**Tuning the mean nearest-neighbour distance of TiReSeS3 (P3m1) by adjusting the biaxial strain in the (0001) plane**

For TiReSeS3 (P3m1), the aim is a mean nearest-neighbour distance of 2.419 Å within 0.001 Å. The biaxial strain in the (0001) plane is varied, and each setting is calculated with PBE+D3(BJ) in VASP. The calculations are restricted to the following settings: -3, -2, -1 and 0 %.

At 0 %, the starting point, the result is 2.425 Å. With the value too high, the choice of the next setting follows from the fact that stretching a crystal usually moves its atoms apart. Accordingly, −2 % is tried next, and it yields 2.413 Å.

From a straight line through the latest two values, the target falls at roughly −1.0 %. Running the nearest setting, −1 %, gives 2.419 Å. The search is therefore complete after three runs.